Matching a required density of CdGeO3 (R-3c) through the biaxial strain in the (0001) plane

The question was at which biaxial strain in the (0001) plane CdGeO3 (R-3c) would have a density of 7.330 g/cm³, to within 0.020 g/cm³. Calculations with PBEsol in CP2K were used to answer it. We were able to run the calculations at -2, -1, 0, +1 and +2 % and at no other settings.

The search began at 0 %, with a result of 7.242 g/cm³. At this point the value was too low. From physics, stretching a crystal usually lowers its density. Following this, -2 % was run next and gave 7.437 g/cm³. A straight line through the last two runs reached the target at about -0.9 %. The nearest available setting was -1 %, which gave 7.339 g/cm³. This result was close enough to the target of 7.330 g/cm³, and the search was stopped after three runs.